A crystal with a target elastic constant C44 among crystals of two elements

This section asks which of 9 crystals of two elements reaches an elastic constant C44 of 105.0 GPa, to within 5.0 GPa. Candidates are calculated one by one with r2SCAN in GPAW.

Earlier calculations give the volume per atom of every candidate. These values are collected in the table below.

```
candidate           volume per atom (Å³)
NbC (rock salt)                     11.2
TiNi3 (Cu3Au type)                  11.4
Si3Bi4 (P-43m)                      31.3
HgTe (P3_221)                       32.2
TlSe (I4/mcm)                       29.2
TaCu (P4/mmm)                       14.9
LiAu (CsCl type)                    15.0
VRu (CsCl type)                     13.6
CdTe (zinc blende)                  35.0
```

For crystals of two elements, earlier results link volume per atom and elastic constant C44. Those with a larger volume per atom mostly have a lower elastic constant C44. This relation guides the choice.

The first calculation is for Si3Bi4. It yields an elastic constant C44 of 24.2 GPa. A result that is too low calls for a smaller volume per atom. The candidate LiAu has 15.0 Å³. It yields 41.7 GPa. Being below the target, this calls for a candidate with a smaller volume per atom. NbC, at 11.2 Å³, gives 178.4 GPa. Line through the last two results: volume per atom ≈ 13.2 Å³. Nearest candidate left is VRu at 13.6 Å³. It gives 101.1 GPa. The result meets the target of 105.0 GPa within the tolerance. This crystal is the one sought, and the search ends after four runs.